Which of 14 crystals that contain oxygen has a band gap of 4.06 eV, to within 0.20 eV? To answer this, the band gap is calculated with PBE in Quantum ESPRESSO 7.5 for one candidate at a time. The formation energy of each candidate is known from earlier calculations and is listed below.

```
candidate	structure	formation energy (eV/atom)
Sr2Au3Sb3O8	R32	-1.0220
CrW3O12	Pmm2	-1.9644
ZrSi3O8	Pm	-2.7390
Mn2NiSnO6	R3	-1.3252
AlGaBi2O6	R-3	-1.6979
Na5In3O4	Cmmm	-0.9170
ScGaCu2O4	P-31m	-1.8075
TiRu3O8	Immm	-1.4808
ZrGe2O6	C222	-2.1172
AlAsO4	P3_221	-1.9056
In2PbO4	Cc	-1.3052
NaLiB2O4	I-4	-2.2354
Ba4CdO5	I4/mmm	-2.1580
MgV2O4	Cmcm	-2.3284
```

Among crystals that contain oxygen, a higher formation energy has in earlier results mostly gone together with a smaller band gap. The search draws on this tendency.

TiRu3O8 is calculated first and gives 0.00 eV.

The result lies below the target. A candidate with a lower formation energy is therefore selected, namely MgV2O4, at −2.3284 eV/atom, and its calculation yields 0.00 eV.

This result is too low, so a crystal with a lower formation energy is taken next: ZrSi3O8, with a formation energy of −2.7390 eV/atom. It gives 4.02 eV.

The result matches the target of 4.06 eV, so this crystal is the one sought.